Finding a wanted formation energy among crystals that contain cobalt

This search asks which of 9 crystals that contain cobalt has a formation energy of -0.46 eV/atom to within 0.02 eV/atom. Candidates are calculated one by one with PBE, using Quantum ESPRESSO 7.5.

The known mean atomic mass of each candidate is given in the following table.

| candidate | mean atomic mass (u) |
|---|---|
| NbAlCo2 (P4/mmm) | 59 |
| CoPdRu2Si8 (R-3m) | 49 |
| Co3PdSi4 (R3) | 49 |
| CdCo2O3 (I-4m2) | 46 |
| CoAuSi4 (R-3m) | 61 |
| CoNiPt2 (Pmm2) | 127 |
| Fe3Co2Rh (Pmma) | 65 |
| Co2Cu3O5 (R-3m) | 39 |
| MnCoNi3Pd3 (Pmm2) | 76 |

In earlier results for crystals that contain cobalt, a higher mean atomic mass usually came with a higher formation energy. The search makes use of this. For CoPdRu2Si8, the first candidate, the formation energy is -0.30 eV/atom. We need a lower value, so we choose Co2Cu3O5 with its lower mean atomic mass of 39 u. It gives -0.45 eV/atom. The search ends here, since this crystal is the one sought.